Using PBE in VASP, we search for the biaxial strain in the (110) plane at which the mean nearest-neighbour distance of WO3 (ReO3 type) equals 1.9053 Å within 0.0020 Å. The available settings are limited to -3, -2, -1 and 0 %.

Starting at 0 % gives 1.9172 Å. The value so far is too high. Since stretching a crystal usually moves its atoms apart, the next run used -1 %, which gave 1.9066 Å. The result meets the target of 1.9053 Å within tolerance, and the search is complete.